**Electron affinity among sheets that contain selenium**

Which of 9 sheets that contain selenium has an electron affinity of 4.89 eV, within 0.05 eV? Candidates are calculated one after another with r2SCAN+D3(BJ) in VASP.

Each candidate's mean nearest-neighbour distance, taken from earlier calculations, is shown in the following table.

| candidate | form | mean nearest-neighbour distance (Å) |
|---|---|---|
| Hf3Se5S | single layer | 2.61 |
| MoTeSe | single layer | 2.60 |
| SnSe2 | 3 layers | 2.71 |
| Bi2TeSe2 | turned 180°, Se over Te | 2.94 |
| Ga3InSe4 | 2 layers | 2.47 |
| Zr2TiSe6 | single layer | 2.62 |
| GaIn5Se4S2 | 2 layers | 2.55 |
| Hf3SeS5 | single layer | 2.55 |
| MoSe2 | 5 layers | 2.53 |

For sheets that contain selenium, earlier results show that the electron affinity is mostly larger where the mean nearest-neighbour distance is larger. This rule guides which candidate comes next.

Starting with SnSe2 gives 5.28 eV.

Too high a value calls for a smaller mean nearest-neighbour distance. The candidate Zr2TiSe6, with 2.62 Å, is calculated next and gives 5.35 eV.

Contrary to the rule of thumb, Zr2TiSe6 lands further from the target. Other factors besides mean nearest-neighbour distance play a part. With the result too high, Ga3InSe4 is chosen for its smaller mean nearest-neighbour distance of 2.47 Å. It returns 4.05 eV.

Since the result falls short of the target, Hf3Se5S follows, its mean nearest-neighbour distance being larger at 2.61 Å. The result is 4.91 eV.

Here the crystal that was looked for is found, and no further candidates are needed.